This search looks for the pressure that brings the lattice parameter c of MgZnGeSb2 (P-6m2) to 16.50 Å (tolerance 0.01 Å). Calculations use WC in SIESTA 5.4.2. The available settings are limited to 0, 0.5, 1 and 1.5 GPa, and the answer must be sought among these.

We started at 0 GPa and got 16.66 Å.

With the value too high and knowing that pressure usually shortens the lattice parameters, we step over to 0.5 GPa. That run gives 16.60 Å.

The linear estimate says about 1.33 GPa. We ran the nearest available setting, 1.5 GPa, and got 16.50 Å.

That matches 16.50 Å within the tolerance. Search finished.